Which of 11 crystals that contain iridium has a mean nearest-neighbour distance of 2.728 Å, within 0.010 Å? The mean nearest-neighbour distance is calculated with MACE-MPA-0 in MACE, one candidate at a time. Known mean atomic masses of the candidates:

| candidate | mean atomic mass (u) |
|---|---|
| NbCo3Ir3Mo (Pm) | 118 |
| AgPt2IrMo4 (Pmm2) | 134 |
| Mn2Au3Ir3 (P-4m2) | 160 |
| Au2PtIr (P-6m2) | 195 |
| FeNi4Ir2Ge (P4/mmm) | 93 |
| TaAl2Ir (I-4m2) | 107 |
| NbCo2Ir (P4/mmm) | 101 |
| CuIr (P3m1) | 128 |
| IrSi (CsCl type) | 110 |
| Co4IrSi10 (I4/mmm) | 47 |
| CoIrSi (P6_3/mmc) | 93 |

Earlier results for crystals that contain iridium show that those with a higher mean atomic mass mostly have a larger mean nearest-neighbour distance. This guides the choice here. Calculated first, NbCo3Ir3Mo has a mean nearest-neighbour distance of 2.605 Å. Too low. Next comes Mn2Au3Ir3, with a higher mean atomic mass of 160 u, giving 2.748 Å. The result exceeds the target, so the search moves to a lower mean atomic mass: AgPt2IrMo4 (134 u) yields 2.732 Å. This crystal is the one looked for, found after three runs.